### A screen of crystals that contain tantalum by formation energy

The question is which of 12 crystals that contain tantalum has a formation energy of −0.4821 eV/atom, within 0.1000 eV/atom. To answer it, the formation energy is calculated with PBEsol in VASP, one candidate after the other. Earlier calculations give the mean nearest-neighbour distance for every candidate, as shown in the table.

```
candidate,mean nearest-neighbour distance (Å)
Ta2W2C3N (Fmm2),2.20
BaTa3O6 (R3m),2.12
TaVO4 (Cmmm),1.98
TiTaW2Mo4 (P4/mmm),2.72
TaWSi4 (P4/nmm),2.62
TaNiSiGe (Pm),2.42
TaHO3 (R-3c),1.56
TaAg3 (Cu3Au type),2.89
Ca3LaTa3O12 (R3m),2.03
Ta2NbAsO10 (Cm),1.86
TaMoSi2 (R-3m),2.50
Ta2WMo3 (P4/mmm),2.74
```

The choice here is guided by earlier results for crystals that contain tantalum: a larger mean nearest-neighbour distance mostly comes with a higher formation energy. The search begins with Ca3LaTa3O12. Its formation energy is −3.1254 eV/atom. The value falls short of the target, so the next choice is TaAg3, whose mean nearest-neighbour distance is larger at 2.89 Å. Its result is 0.6319 eV/atom. A linear estimate from the last two results places the target near a mean nearest-neighbour distance of 2.64 Å. The closest remaining candidate is TaWSi4 (2.62 Å), which yields −0.4795 eV/atom. This crystal meets the target within the tolerance, which ends the search after three runs.